## Finding the right biaxial strain in the (001) plane for a chosen density in TiCd (P4/nmm)

At which biaxial strain in the (001) plane does the density of TiCd (P4/nmm) reach 7.153 g/cm³, within 0.008 g/cm³? Calculations with PBEsol in VASP can answer this. Runs were possible at a fixed set of settings only. These were 0, +1, +2 and +3 %.

At 0 %, the calculation gives 7.321 g/cm³.

The current value is too high. Here the physics helps, since stretching a crystal usually lowers its density. The next setting is therefore +1 %. It gives 7.250 g/cm³.

Draw a straight line through the last two points. It reaches the target near +2.4 %. At +2 %, the nearest option, the result is 7.197 g/cm³.

A linear estimate puts the target at roughly +2.8 %. We try +3 %, the nearest setting, and get 7.154 g/cm³.

This is close enough to the target of 7.153 g/cm³. The search stops after four runs.